### Which of the crystals that contain bismuth has the required minimum direct gap

In this exercise, the minimum direct gap of 11 crystals that contain bismuth is calculated candidate by candidate with r2SCAN in VASP, until one is found at 1.812 eV within 0.080 eV. It should be mentioned that the crystal structures had been relaxed with PBEsol before these values were calculated.

The mean atomic mass of each candidate is already known and is listed below.

| candidate | structure | mean atomic mass (u) |
|---|---|---|
| ScIn2BiO6 | P-3m1 | 58 |
| ScBiO3 | R3c | 60 |
| AuBiP2O7 | C2 | 53 |
| YV2BiO8 | I-4 | 44 |
| Ba2NbBiO6 | Pmm2 | 67 |
| Ba2TaBiO6 | R-3 | 76 |
| Bi2O3 | R-3c | 93 |
| BiSbSe3 | R3m | 114 |
| Cs2LiBiCl6 | P4/mmm | 69 |
| AgBiF4 | Pmn2_1 | 65 |
| InBiS2 | P3m1 | 97 |

Among crystals that contain bismuth, a higher mean atomic mass has mostly gone together with a smaller minimum direct gap in earlier results. We use this tendency to choose among the candidates.

1. Starting with ScIn2BiO6, we obtain 2.526 eV.
2. Since the value is too high, the next candidate should have a higher mean atomic mass. We choose Ba2TaBiO6 (76 u), which gives 2.895 eV.
3. The result for Ba2TaBiO6 does not follow the expected tendency, moving away from the target. We conclude that the mean atomic mass is not all that counts and carry on. As the result is too high, we proceed to InBiS2, whose mean atomic mass of 97 u is higher. The calculation gives 1.864 eV.

The result matches the target of 1.812 eV within the tolerance, so this is the crystal we were looking for.